For Bi2SO2 (I4/mmm), the share of Bi replaced by Sc is sought at which the volume per atom equals 16.70 Å³ within a tolerance of 0.20 Å³. The volume per atom is calculated with PBEsol using VASP. Calculations are available only at 0, 25, 50, 75 and 100 %.

At 100 %, the starting point, the calculation gives 13.75 Å³. A value that is too low at the very edge of the range leaves only one direction open. Accordingly, 50 % is tried next, with a result of 15.76 Å³. A straight line through the two most recent results suggests the target near 27 %. The closest available setting is at 25 %, and there the value is 16.56 Å³. The result meets the target of 16.70 Å³ within the tolerance, so the search stops after three runs.

A complete list of the runs, in the order in which they were made, is given in the table below.

\begin{tabular}{lr}
\hline
share replaced (\%) & volume per atom (Å³) \\
\hline
100 & 13.75 \\
50 & 15.76 \\
25 & 16.56 \\
\hline
\end{tabular}